### Looking through crystals of space group P-43m for a given band gap

Let's find which of 14 crystals of space group P-43m reaches a band gap of 2.619 eV, within 0.100 eV. The band gap of each candidate comes from LDA in FLEUR MaX-R8.1, one at a time. Just so it's clear, the relaxation of the structures was done earlier, with PBE.

We start with the mean atomic mass, which is known for all of them.

<table>
<tr><th>candidate</th><th>mean atomic mass (u)</th></tr>
<tr><td>Al4AsP3</td><td>34</td></tr>
<tr><td>NbCu3S4</td><td>51</td></tr>
<tr><td>ZnCd3O4</td><td>58</td></tr>
<tr><td>Cu3AgCl4</td><td>55</td></tr>
<tr><td>CdHg3Te4</td><td>153</td></tr>
<tr><td>SiC7</td><td>14</td></tr>
<tr><td>In4AsP3</td><td>78</td></tr>
<tr><td>In4Sb3N</td><td>105</td></tr>
<tr><td>Sc3AlN4</td><td>27</td></tr>
<tr><td>Mg3ZnO4</td><td>25</td></tr>
<tr><td>Zn3CdO4</td><td>47</td></tr>
<tr><td>Ga4AsP3</td><td>56</td></tr>
<tr><td>MgZn3O4</td><td>36</td></tr>
<tr><td>Ge5C3</td><td>50</td></tr>
</table>

Among crystals of space group P-43m, a higher mean atomic mass has mostly gone with a smaller band gap in earlier results, so we can use the mean atomic mass as a guide.

We start with Al4AsP3, and its band gap comes out at 1.184 eV.

Since that's too low, we look for a lower mean atomic mass. For SiC7 the mean atomic mass is 14 u, and the result is 2.604 eV.

Since the result is within the tolerance of the target value, this is the crystal we wanted.